Goal: among 9 crystals of space group Cm, find one whose density is 5.56 g/cm³ within 0.04 g/cm³. Calculations use Stillinger-Weber in LAMMPS 22 Jul 2025, one crystal at a time.

Each candidate's mean atomic mass is given here:

```
candidate	mean atomic mass (u)
Hg10TeSe8S	139.87
Cd4HgTe5	128.82
Cd4Hg2Se5S	106.48
Cd4TeSe2S	95.91
Cd4HgSe5	104.51
Zn5CdTe3Se3	88.25
Cd4HgS5	81.05
ZnCd5Se5S	87.86
Cd6TeS5	80.20
```

We use a trend from earlier results for crystals of space group Cm: where the mean atomic mass is higher, the density is mostly higher. We calculate Cd4HgTe5 first and get 6.31 g/cm³. Above target. Cd4Hg2Se5S has a lower mean atomic mass, 106.48 u, and gives 6.47 g/cm³. Against the rule of thumb, Cd4Hg2Se5S moves away from the target. The mean atomic mass is not all that matters. Since the result is too high, the next candidate has a lower mean atomic mass: ZnCd5Se5S, at 87.86 u, giving 5.54 g/cm³. That is the crystal we were after. The search ends.